### Locating a prescribed minimum direct gap among crystals that contain tellurium

Task: among 10 crystals that contain tellurium, find one with a minimum direct gap of 1.69 eV (tolerance 0.09 eV). Method: r2SCAN, in VASP, one candidate per run.

The table gives the known mean atomic mass of each candidate.

```
candidate	structure	mean atomic mass (u)
Zn4Te3Se	P-43m	90.4
K2TeOF4	Cmcm	37.2
Ga2In6Te7S	Amm2	109.6
Li2AlInTe4	I-4	83.3
SnPb4Te5	R-3m	158.6
Mg3Zn3Te5S	P3m1	78.3
ScAuTe2	R-3m	124.3
ZnBeTeSe	P3m1	70.2
ZnBe2Cd2Te5	R3m	94.6
K2TeCl6	P2_1/c	46.5
```

Earlier results for crystals that contain tellurium show that those with a higher mean atomic mass mostly have a smaller minimum direct gap. This guides the choice among the candidates.

Starting with ScAuTe2, the minimum direct gap comes out as 1.02 eV. Too low. Next candidate, lower in mean atomic mass: Ga2In6Te7S (109.6 u), with 0.21 eV. With Ga2In6Te7S, the result moved away from the target. The rule of thumb fails here, so mean atomic mass is not the only factor. The search continues. Since the last result is too low, the next candidate has a lower mean atomic mass: ZnBeTeSe, at 70.2 u, giving 1.72 eV. The result matches the target 1.69 eV, so this is the crystal looked for. The search stops after three runs.